Here the biaxial strain in the (0001) plane serves as the setting to be tuned. The goal is a volume per atom of 18.41 Å³ for NbMoS4 (P-3m1), within 0.05 Å³, as calculated with PBE+D3(BJ) in VASP 6.6.1. Only the settings -1.6, -0.8, 0, +0.8 and +1.6 % are accessible in the calculations.

A first calculation is made at −0.8 %. It yields 17.69 Å³. The value obtained so far was too low. It is known that stretching a crystal usually gives it more volume. The next run therefore used +0.8 %, on the side this points to. It gave 18.18 Å³. Following a straight line through the two latest results, the target should lie near +1.55 %. The run is made at +1.6 % and yields 18.42 Å³. With this result, the target of 18.41 Å³ is met within the tolerance. The search is complete.